Among 9 crystals of space group P4/mmm that contain silicon, we seek one with a maximum zone-centre phonon frequency without LO shift of 385 cm⁻¹ within 4 cm⁻¹. The calculations use SevenNet-l3i5 as implemented in SevenNet, one candidate at a time.

The table gives the bulk modulus of the candidates, taken from earlier calculations.

```
candidate   bulk modulus (GPa)
BaSc4Si3                 63.86
Ni3PtSi8                163.71
BaAl4Si3                 36.34
BaCa4Si3                 37.73
MoSiGe                  202.18
Ca6SiSnO2                61.29
TiCo2RuSi8              143.40
TiNiSi2                 127.98
La6ZnSiC2                61.03
```

The choice of candidates follows a trend in earlier results for crystals of space group P4/mmm that contain silicon. There, a higher bulk modulus mostly comes with a higher maximum zone-centre phonon frequency without LO shift. We start with BaAl4Si3, which gives 309 cm⁻¹. The value lies below the target, so we move to a higher bulk modulus. TiNiSi2 has 127.98 GPa and gives 343 cm⁻¹. The result undershoots. A higher bulk modulus should help, so we take MoSiGe (202.18 GPa). It returns 412 cm⁻¹. Fitting a straight line to the last two results gives a bulk modulus of about 173.15 GPa. Of the candidates left, Ni3PtSi8 lies closest with 163.71 GPa. The calculation returns 349 cm⁻¹. The search ends without a match. The results so far and the search rule place the wanted crystal at a bulk modulus between 163.71 GPa and 202.18 GPa. No untried candidate has a bulk modulus in that range. The closest result was that of MoSiGe, at 412 cm⁻¹.